## A target Young's modulus among crystals that contain indium

Among 9 crystals that contain indium, we look for one with a Young's modulus of 139.70 GPa ± 4.00 GPa. Candidates are calculated one by one with PBEsol in the unnamed plane-wave code.

The table lists the formation energy of each candidate, taken from earlier calculations.

```
candidate,structure,formation energy (eV/atom)
Al2In2SbAsP2,Pmm2,-0.2521
InAgAu2,P3m1,0.0044
AlInO3,Cm,-2.2148
Ba2VInO6,P4/mmm,-2.4354
GaInAs2,P3m1,-0.2172
AlGa2In2As5,I-4m2,-0.2741
Al2Ga3InAs2N4,P1,-0.4732
InNiAuSn,P3m1,-0.2359
AlGa3In2P6,P3m1,-0.3384
```

The choice follows a trend from earlier results for crystals that contain indium: where the formation energy is higher, the Young's modulus is mostly lower.

We begin with InAgAu2. Its Young's modulus comes out as 55.51 GPa.

The last result is below the target, so AlInO3 follows, whose formation energy of -2.2148 eV/atom is lower. It yields 139.63 GPa.

This crystal is the one that was looked for, so the search ends after two runs.